Which of 16 crystals that contain tin has a shear modulus of 12 GPa, within 3 GPa, was determined by calculating the shear modulus of the candidates one by one with PBE in the unnamed code. Below, the volume per atom known from earlier calculations is tabulated for each of the candidates.

```
candidate    structure  volume per atom (Å³)
Cu2AgSn         P4/mmm                  16.3
SiGe4SnN8          R3m                  10.5
Ba3Sn2O7        I4/mmm                  15.9
NaLiSn4As4        P2/m                  25.6
Ge5SnN8             Pm                  13.4
Sn4Te3S5           R3m                  28.5
Si2Ge3SnN8          Pm                  12.7
Si2Ge3Sn        Cmc2_1                  24.2
Ba3Zr2SnO9        Cmmm                  14.9
GeSnPbC           Pmm2                  24.4
Sn4TeSe2S5          Cm                  26.6
Ge3SnTe2Se2         Pm                  27.3
AuPtSn2          P-3m1                  22.2
CdSn2Te2Se        P3m1                  29.7
SnSb         rock salt                  29.6
SnO2          fluorite                  11.3
```

Earlier results for crystals that contain tin show that those with a larger volume per atom mostly have a lower shear modulus. This trend was used to guide the choice of candidates.

The calculation for Cu2AgSn, chosen as the first candidate, yielded 23 GPa.

A crystal with a larger volume per atom was required, since the result was too high. For AuPtSn2, with 22.2 Å³, the calculation yielded 25 GPa.

Contrary to expectation, the value obtained for AuPtSn2 lies further from the target, showing that the volume per atom alone does not govern the outcome. The search was continued. Since the value exceeded the target, GeSnPbC, with a larger volume per atom of 24.4 Å³, was calculated next, yielding 19 GPa.

A straight line through the last two results put the target at a volume per atom of about 27.0 Å³. Of the candidates left, Ge3SnTe2Se2 came nearest, at 27.3 Å³, and gave 19 GPa.

The value being above the target, the next candidate was Sn4Te3S5, which has a larger volume per atom (28.5 Å³). It gave 10 GPa.

This crystal matches the target of 12 GPa within the tolerance and was accordingly taken as the result of the search.